The aim is to find the strain along [100] under uniaxial stress at which the density of Si3Ge3Sn2 (Cm) reaches 4.568 g/cm³, within 0.007 g/cm³. Calculations with PBEsol in the unnamed code answer this. Calculations could be carried out at -2.4, -1.2, 0, +1.2 and +2.4 % and at no other settings.

The first run, at −2.4 %, gives 4.665 g/cm³.
The result so far is too high. It is known that stretching a crystal usually lowers its density. The next run therefore uses −1.2 %. It gives 4.633 g/cm³.
By a linear estimate, the target lies at roughly +1.2 %. The run is made at +1.2 %, the nearest available setting. It returns 4.566 g/cm³.
This value meets the target of 4.568 g/cm³ within the tolerance. The search is complete.